The aim was to find the biaxial strain in the (001) plane for which the mean nearest-neighbour distance of TiAlCoAg (P4mm) equals 2.560 Å within 0.001 Å. All runs used MACE-MPA-0 in MACE 0.3.16. Calculations are available only at the following settings: -3.6, -2.4, -1.2 and 0 %.

The first run, at 0 %, gives 2.568 Å. It is known that stretching a crystal usually moves its atoms apart. As the value so far was too high, the search moved to −1.2 %, where the result was 2.561 Å. The result is within the tolerance, so no further runs were required.